## Density across crystals of space group R-3m that contain tungsten

This page tracks a search among 9 crystals of space group R-3m that contain tungsten. The goal is a density of 13.0 g/cm³, give or take 0.3 g/cm³. Candidates are calculated one by one with PBE in VASP 6.6.1.

We list the mean atomic mass of each candidate, which is already known.

| candidate | mean atomic mass (u) |
|---|---|
| WSi2C3 | 46 |
| SrW | 136 |
| W3Mo2 | 149 |
| TbW2Si3 | 102 |
| WF3 | 60 |
| W2O | 128 |
| WI | 155 |
| MgW | 104 |
| Al2W3 | 121 |

For crystals of space group R-3m that contain tungsten, earlier results link mean atomic mass and density. A higher mean atomic mass usually means a higher density. The choice follows that link. The first candidate is TbW2Si3. Its density comes out as 8.6 g/cm³. Since the value is too low, we look for a higher mean atomic mass. WI has 155 u. It gives 12.9 g/cm³. This is the crystal the search was after. It took two runs to find it.